Using VASP and optB86b-vdW, the minimum direct gap of 12 crystals that contain antimony is calculated candidate by candidate until one reaches 2.52 eV within 0.09 eV. Before these calculations, all structures were relaxed with a different method, PBE. Already available for each candidate is its mean atomic mass, as listed here.

| candidate | mean atomic mass (u) |
|---|---|
| PbSbPO6 (P312) | 50.66 |
| Al4SbAs2P (Cm) | 51.31 |
| Pb2SbPO6 (Fm-3m) | 66.31 |
| TaSbO4 (Cmmm) | 61.12 |
| TaSbO5 (I4mm) | 54.67 |
| Ba2SbPO6 (Fm-3m) | 52.34 |
| PbSbAsO6 (P312) | 55.54 |
| InSbTeS2 (Imm2) | 85.66 |
| PbBiSbO6 (P312) | 70.44 |
| BiSbSe3 (Pnma) | 113.53 |
| Ca2SbPO6 (Fm-3m) | 32.89 |
| Sr2SbPO6 (Fm-3m) | 42.40 |

Among crystals that contain antimony, earlier results show that the minimum direct gap is mostly smaller where the mean atomic mass is higher. This rule guides the search.

For TaSbO5, the first candidate, the result is 1.85 eV. Too low, then. Next is Sr2SbPO6, whose mean atomic mass of 42.40 u is lower, and it yields 3.08 eV. The last two results, joined by a straight line, point to a mean atomic mass of about 47.99 u. Nearest among those left is PbSbPO6 (50.66 u), which yields 2.85 eV. To bring the result down, the search picks a crystal with a higher mean atomic mass: Ba2SbPO6 (52.34 u). It gives 2.55 eV. The search ends with Ba2SbPO6 at 2.55 eV, after four runs.